MgGeO3 (C2/c): the pressure needed for a wanted lattice parameter c

Using PBEsol+D3(BJ) in SIESTA 5.4.2, I look for the pressure at which MgGeO3 (C2/c) reaches a lattice parameter c of 5.110 Å, within 0.003 Å. I can run calculations only at the following settings: 0, 1.5, 3, 4.5 and 6 GPa.

I start at 0 GPa and obtain 5.179 Å. The value so far is too high. Since pressure usually shortens the lattice parameters, I moved to 1.5 GPa, which gives 5.161 Å. From a straight line through the last two points, the target lies at roughly 5.7 GPa. I use 6 GPa and get 5.112 Å. The value is close enough to 5.110 Å, so I end the search after three runs.